We search 11 crystals that contain oxygen for an effective electron mass of 0.600 mₑ, within 0.010 mₑ, calculating one candidate at a time with PBE in the unnamed code. Before these calculations, the crystal structures had been relaxed with PBEsol. Known from earlier work, the minimum direct gap of each candidate is shown below.

```
candidate  structure  minimum direct gap (eV)
Li2PNO2       Cmc2_1                      5.9
Ag2SO4          Fddd                      1.5
SnO2        I4_1/amd                      2.0
MgSnO3           R-3                      3.0
Si3GeO8         C2/m                      3.9
ZrO2        I4_1/amd                      4.2
MgGeO3           R-3                      4.1
Na2SO4          Fddd                      5.2
TiO2        I4_1/amd                      2.5
HfO2        I4_1/amd                      4.7
Li2SO4          Fddd                      6.3
```

For crystals that contain oxygen, previous calculations show a trend: the minimum direct gap and the effective electron mass mostly rise together. A larger minimum direct gap therefore suggests a larger effective electron mass. The first candidate is Na2SO4, with an effective electron mass of 0.528 mₑ. To raise the result, we choose Li2PNO2, whose minimum direct gap of 5.9 eV is larger. The calculation gives 0.593 mₑ. This result lies within the tolerance, which identifies the crystal being searched for.